The aim is to identify which of 13 crystals that contain oxygen has a mean nearest-neighbour distance of 2.3438 Å within 0.0200 Å. Candidates are calculated one after another with PBE+D3(BJ) in SIESTA 5.4.2. The mean atomic mass of each candidate is already known and is listed in the following table.

| candidate | structure | mean atomic mass (u) |
|---|---|---|
| MgCd3O4 | Pm-3m | 53.19 |
| Mg2Al3GaO8 | R-3m | 23.38 |
| CaSiO3 | R-3c | 23.23 |
| Mg2SiO4 | spinel | 20.10 |
| Si2N2O | Cmc2_1 | 20.04 |
| Zn3CdO4 | Cm | 46.57 |
| Mg3SnO4 | Cmmm | 31.95 |
| Ag2CO3 | P6_3/mmc | 45.96 |
| ZnCdO2 | R3m | 52.45 |
| MgZn7O8 | Cm | 38.12 |
| SnO2 | P3_221 | 50.24 |
| Ag2Bi2SO3 | Imm2 | 89.22 |
| AlInCu2O4 | P-3m1 | 41.61 |

Candidates are selected using a trend found in earlier results for crystals that contain oxygen: those with a higher mean atomic mass mostly have a larger mean nearest-neighbour distance.

For Zn3CdO4, the first candidate, the calculated mean nearest-neighbour distance is 2.0136 Å.

A higher mean atomic mass is sought in the next candidate because the last result lies below the target. This leads to Ag2Bi2SO3, with 89.22 u, which gives 2.3517 Å.

With this result inside the tolerance, the crystal is identified as the one sought, after two runs.